### Finding a suitable maximum zone-centre phonon frequency without LO shift among crystals of space group Cmmm that contain sulfur

We have 11 crystals of space group Cmmm that contain sulfur and want one with a maximum zone-centre phonon frequency without LO shift of 334 cm⁻¹, within 20 cm⁻¹. The maximum zone-centre phonon frequency without LO shift is calculated for one candidate at a time, with PET-OMat-S using UPET 0.3.1.

The table below lists the mean nearest-neighbour distance of each candidate, taken from earlier calculations.

| candidate | mean nearest-neighbour distance (Å) |
|---|---|
| TiRuS4 | 2.358 |
| Pb4TeSeS2 | 3.077 |
| W2TeS6O3 | 2.165 |
| VCrS4 | 2.318 |
| Ba3HfSn2S9 | 2.700 |
| Ge4SeS3 | 2.730 |
| RuSnS4 | 2.400 |
| MnCrS4 | 2.314 |
| W2SO9 | 1.789 |
| NbCrS4 | 2.374 |
| MoSnS4 | 2.451 |

Earlier results for crystals of space group Cmmm that contain sulfur show that those with a larger mean nearest-neighbour distance mostly have a lower maximum zone-centre phonon frequency without LO shift, and this guides the choice of candidates.

We begin with Pb4TeSeS2. Its maximum zone-centre phonon frequency without LO shift comes out as 184 cm⁻¹.

As the value falls short of the target, a crystal with a smaller mean nearest-neighbour distance is chosen next. This is Ge4SeS3, at 2.730 Å, and the result is 208 cm⁻¹.

Below the target: a smaller mean nearest-neighbour distance is needed, and MoSnS4, at 2.451 Å, gives 338 cm⁻¹.

That is close enough to 334 cm⁻¹, and the search ends with this crystal.